The aim was to find the biaxial strain in the (001) plane for which the strain normal to the plane of YAlO3 (Imma) equals 0.540 % within 0.100 %. All runs used PBEsol in VASP. Calculations are available only at the following settings: -2, -1, +1 and +2 %.

At +2 %, the calculation gives −1.118 %. It is known that a crystal that is stretched in a plane usually gets thinner across it. As the value so far was too low, the search moved to +1 %, where the result was −0.559 %. A straight line through the last two runs reaches the target at about −1.0 %. The nearest available setting, −1 %, gives 0.559 %. This agrees with the target of 0.540 % within the tolerance, and the search ends after three runs.